### Matching a target elastic constant C11 within a set of crystals that contain gadolinium

In this protocol the elastic constant C11 of 9 crystals that contain gadolinium is calculated one crystal after the other with PBEsol in the unnamed code until one of them reaches 129.4 GPa within 7.0 GPa.

Values of the formation energy from earlier calculations are available for all candidates and are listed below.

| candidate | formation energy (eV/atom) |
|---|---|
| GdYN2 (P-6m2) | -1.6586 |
| Gd2O3 (P-3m1) | -3.5172 |
| Gd2BiN (P4/nmm) | -1.3532 |
| Gd4BiSbO4 (P4/mmm) | -2.7353 |
| Gd2O3 (R-3c) | -3.4930 |
| ThGd (CsCl type) | 0.1631 |
| Gd2O3 (P-4m2) | -3.3295 |
| Gd4BiSbN4 (P4/mmm) | -0.9279 |
| Ce2GdO3 (P-3m1) | -2.9514 |

In earlier results for crystals that contain gadolinium, those with a higher formation energy have mostly shown a lower elastic constant C11, and the selection of candidates relies on this. As the first candidate we take Gd2O3 (P-4m2). Its elastic constant C11 comes out at 189.2 GPa. To bring the value down toward the target, a crystal with a higher formation energy is chosen next: Gd4BiSbO4, at -2.7353 eV/atom, which gives 135.8 GPa. That agrees with the target of 129.4 GPa closely enough, so this is the crystal in question, and the search stops.